The formation energy is to be -1.85 eV/atom, within 0.10 eV/atom, for one of 11 crystals of four elements. Candidates are calculated singly with r2SCAN+rVV10, using the unnamed plane-wave code.

Earlier calculations give the volume per atom of each candidate, listed below.

| candidate | structure | volume per atom (Å³) |
|---|---|---|
| Ge4Te2SeS | Pm | 25.619 |
| ScRu2BiO6 | R3 | 11.755 |
| In2CdSnO6 | P-6m2 | 13.598 |
| GeSn2Se2S | P3m1 | 24.924 |
| TaWMoS6 | Cm | 18.408 |
| LaYGa2O6 | I-42m | 11.229 |
| MgZrGe2O5 | P3m1 | 15.102 |
| Li2TaNbO6 | R-3 | 10.492 |
| Zn5CdTe3Se3 | P3m1 | 26.193 |
| LuSc3Au4Sn4 | P-43m | 22.609 |
| YSc4GaN6 | Cmmm | 11.655 |

For crystals of four elements, earlier results show the formation energy is mostly higher where the volume per atom is larger. That points the way.

Starting with LuSc3Au4Sn4, the calculated formation energy is -0.87 eV/atom.

The result is too high, so a crystal with a smaller volume per atom comes next: TaWMoS6, with a volume per atom of 18.408 Å³. It gives -1.11 eV/atom.

Since the value exceeds the target, we choose a smaller volume per atom: In2CdSnO6 (13.598 Å³), which gives -1.55 eV/atom.

Too high, so YSc4GaN6 is tried next, with its smaller volume per atom of 11.655 Å³. Result: -1.80 eV/atom.

We have found the crystal matching -1.85 eV/atom, after four runs.